Screening crystals of space group P6_3/mmc for a chosen density

The search covers 13 crystals of space group P6_3/mmc, with a density of 7.92 g/cm³, within 0.20 g/cm³, as the aim. One candidate at a time is calculated with LDA in VASP. The mean atomic mass of each candidate is already known and is listed below.

\begin{tabular}{lr}
\hline
candidate & mean atomic mass (u) \\
\hline
GaSe & 74.3 \\
GaS & 50.9 \\
ZrAl2 & 48.4 \\
KF & 29.0 \\
Sc2Al & 39.0 \\
Ti2AlC & 33.7 \\
MoS2 & 53.4 \\
Al & 27.0 \\
Sb & 121.8 \\
GaO & 42.9 \\
CaGa2 & 59.8 \\
SnO & 67.4 \\
Nb2SnC & 79.1 \\
\hline
\end{tabular}

The choice is guided by earlier results for crystals of space group P6_3/mmc, in which the density is mostly higher where the mean atomic mass is higher. The search starts with GaO, which gives 5.79 g/cm³. Since the result is too low, GaSe is taken next, with its higher mean atomic mass of 74.3 u. It gives 5.24 g/cm³. Against expectation from the mean atomic mass, the result for GaSe lies further from the target. Further candidates follow. Since the result is too low, Sb is taken next, with its higher mean atomic mass of 121.8 u. It gives 7.86 g/cm³. This crystal is therefore the one sought, found after three runs.